## Finding the biaxial strain in the (100) plane at which Hf6CN3 (Pm) reaches a target strain normal to the plane

Goal: find the biaxial strain in the (100) plane that gives Hf6CN3 (Pm) a strain normal to the plane of -0.619 %, to within 0.060 %. Method: PBEsol in VASP. The available settings are -1.5, -0.75, +0.75 and +1.5 %. No other values can be run.

First run: -1.5 %. Result: 0.676 %. The value so far is too high. Since a crystal that is stretched in a plane usually gets thinner across it, the next setting is -0.75 %. It gives 0.329 %. A straight line through the last two runs reaches the target at about +1.30 %. The nearest available setting is +1.5 %. It gives -0.623 %. Close enough. The search stops after three runs.